The following question is considered: which of 14 crystals that contain boron has a band gap of 2.81 eV, within 0.10 eV? The band gap is obtained with r2SCAN+rVV10 in VASP, one candidate after another.

For each candidate, the mean nearest-neighbour distance has already been calculated. The values are given below.

```
candidate    structure  mean nearest-neighbour distance (Å)
B2S3              R-3c                                 1.82
AlB2N3            Fmm2                                 1.51
AlGa2B3P3N3      P-62m                                 1.83
AlBAsN             R3m                                 1.88
B6P5N            P-62m                                 1.72
Ga2BN3            Amm2                                 1.58
GaB5SbN5          P3m1                                 1.73
AlB3P2N2          P3m1                                 1.84
GaBAs2           P-6m2                                 2.17
Y2AlBN4             Cm                                 1.77
AlBAs2           P-3m1                                 2.31
B3AsN2           P-6m2                                 1.67
B4P3N             Imm2                                 1.64
Al3B4N7             Cm                                 1.52
```

In earlier results for crystals that contain boron, the band gap mostly falls as the mean nearest-neighbour distance rises, a larger mean nearest-neighbour distance going with a smaller band gap. This trend guides the selection. The first candidate is B2S3, for which a band gap of 1.53 eV is obtained. To raise the result, a crystal with a smaller mean nearest-neighbour distance is required, and Ga2BN3, with 1.58 Å, is selected. It gives 2.79 eV. This crystal is therefore the one that was sought, and the search ends.